There are 12 crystals of space group R3 to choose from, and the aim is a minimum direct gap of 1.091 eV, within 0.100 eV. Each candidate's minimum direct gap is computed separately at the PBEsol level in Quantum ESPRESSO. The crystal structures had previously been relaxed with PBE.

The candidates, together with their mean atomic mass, already known, are set out below.

| candidate | mean atomic mass (u) |
|---|---|
| GaIn3O6 | 51.02 |
| Zr3Sn3N8 | 52.99 |
| NaLiTaNbO6 | 39.98 |
| La5YO9 | 61.83 |
| MgGeSn2O6 | 43.03 |
| LiNbAgSbO6 | 42.55 |
| YSc2AlO6 | 30.18 |
| Li2TaPO6 | 32.18 |
| Li2TaAsO6 | 36.57 |
| YScAlInO6 | 37.17 |
| Li2TaSbO6 | 41.26 |
| Na2TaNbO6 | 41.58 |

Earlier results for crystals of space group R3 show that those with a higher mean atomic mass mostly have a smaller minimum direct gap, and this guides the choice of candidate. We begin with YSc2AlO6, which gives 4.394 eV. This is too high, so a crystal with a higher mean atomic mass is taken next: Zr3Sn3N8, whose mean atomic mass is 52.99 u. It gives 1.055 eV. As the value lies within the tolerance of the target, this crystal is the one sought, found after two runs.